We determine the pressure for which the volume per atom of Si11Sn (C222) equals 15.464 Å³ within 0.070 Å³, and we do so by running r2SCAN calculations in VASP. The calculations are possible at 0, 3, 6 and 12 GPa and at no other setting.

At 3 GPa, our first run yields 15.851 Å³. So far the result is too high. We know that pressure lowers the volume per atom. This points to 12 GPa, which yields 14.809 Å³.

A linear estimate from the last two points puts the target at about 6.3 GPa. The closest setting available is 6 GPa, and it yields 15.458 Å³. The search stops here, with three runs in total, because this value matches 15.464 Å³ closely enough.